# Effect of strain along [001] under uniaxial stress on the volume per atom of K3W4O12 (Im-3m)

The strain along [001] under uniaxial stress at which K3W4O12 (Im-3m) attains a volume per atom of 12.53 Å³, within 0.02 Å³, is sought through calculations with PET-MAD-S 1.6 in UPET. The computed data cover only the settings -2, -1, 0, +1 and +2 %.

The search starts at 0 %, with 12.45 Å³.

With the current value too low, the search moves to +1 %, because stretching a crystal usually gives it more volume. This setting gives 12.53 Å³. The result matches the target of 12.53 Å³ within the tolerance, so the search ends after two runs.